This search varies the share of O replaced by S for BeO (P4_2/mnm) until its mean nearest-neighbour distance comes within 0.0200 Å of 1.6972 Å. Each run uses PBEsol in VASP. Runs are possible only at 0, 25, 87.5 and 100 %.

A run at 87.5 % opens the search with 1.9479 Å.
The value is too high. To learn which way it moves, we run at 0 % as well and obtain 1.6180 Å.
A linear estimate places the target at about 21 %. Since 25 % is the nearest available setting, the next run uses it and gives 1.6962 Å.
The result is close enough to the target of 1.6972 Å. The search stops here.